Finding the pressure that gives ScAlO3 (C2/c) a target volume per atom

The aim of this search is to find the pressure at which the volume per atom of ScAlO3 (C2/c) reaches 9.237 Å³, within 0.020 Å³. Each run is an r2SCAN calculation in the unnamed code. The set of settings for which runs can be carried out is fixed to 0, 4, 8 and 12 GPa.

The starting point is 0 GPa, and the result there is 9.418 Å³. Because pressure lowers the volume per atom, and the value so far is too high, the workflow moves to 8 GPa. This run gives 9.090 Å³. From the last two runs, a linear estimate puts the target at about 4.4 GPa. The run is made at 4 GPa, the nearest available setting, and gives 9.246 Å³. This result is within the tolerance, so the search ends here.

The runs discussed so far appear below, listed in the order in which they were made.

```
pressure (GPa)  volume per atom (Å³)
0                              9.418
8                              9.090
4                              9.246
```